# Which share of Si replaced by Ge gives Si3N4 (P6_3/m) the wanted volume per atom

This search sought the share of Si replaced by Ge giving Si3N4 (P6_3/m) a volume per atom of 11.028 Å³, within 0.100 Å³. All runs used PBE with the unnamed code. Runs were possible only at 0, 33.3, 50, 83.3 and 100 %.

At 33.3 %, the first run gave 11.296 Å³. Too high, but one point did not fix the direction. A second run at 50 % gave 11.638 Å³. Since the last step had moved away from the target, 0 % was tried next, on the opposite side. It returned 10.632 Å³. No available setting satisfied the tolerance. The two neighbouring runs, 0 % and 33.3 %, enclosed 11.028 Å³ between them. The nearer result belonged to 33.3 % (11.296 Å³), and linear interpolation indicated about 20 %.

For reference, each run is listed below in order of execution.

| share replaced (%) | volume per atom (Å³) |
|---|---|
| 33.3 | 11.296 |
| 50 | 11.638 |
| 0 | 10.632 |